This search concerns Ba2TiSnO6 (P4/mmm). We want the biaxial strain in the (110) plane at which its strain normal to the plane is 2.501 %, within 0.300 %. All runs use rigid-ion Morse in LAMMPS 22 Jul 2025. The available settings are -3, -1.5, +1.5 and +3 %. No other values can be used.

Run 1 is at -1.5 %. We get 1.508 %.
The value so far is too low. Since a crystal that is stretched in a plane usually gets thinner across it, we move to -3 %. It gives 3.176 %.
The target 2.501 % lies between the results for -3 % and -1.5 %. These two settings are neighbours. Neither result is within the tolerance. The closest is -3 %, with 3.176 %. A straight line between the two results reaches the target at about -2.4 %.